For SrPSe3 (P2_1/c), the strain normal to the plane depends on the biaxial strain in the (001) plane. We look for the setting that gives 1.53 %, within 0.10 %, using PBE in GPAW. Not every setting can be computed. The runs are limited to -1.5, -0.75, +0.75 and +1.5 %.

The first run, at -0.75 %, gives 0.75 %. Here the result is too low. Since a crystal that is stretched in a plane usually gets thinner across it, we can tell where to look rather than guess. The next run uses -1.5 %, and it yields 1.55 %. That value is near enough to the target, so we stop after two runs. An interpolation between the runs puts the exact value of 1.53 % at about -1.481 %.